Task: find the biaxial strain in the (0001) plane that gives WMoS4 (P-6m2) a minimum direct gap of 1.469 eV, within 0.020 eV. The answer comes from rev-vdW-DF2 calculations done in CP2K 2026.2. The search is limited to the settings -1, 0, +1 and +2 %, since runs are possible there and nowhere else.

Starting at 0 %, the calculation gives 1.537 eV. The result is too high, but a single run does not show the direction. The next run, at +1 %, gives 1.430 eV. Among the available settings, none hits the target. The results for 0 % and +1 % bracket 1.469 eV, and these two settings are neighbours. The better of them is +1 %, with 1.430 eV. By linear interpolation, the target would be reached at roughly +0.6 %.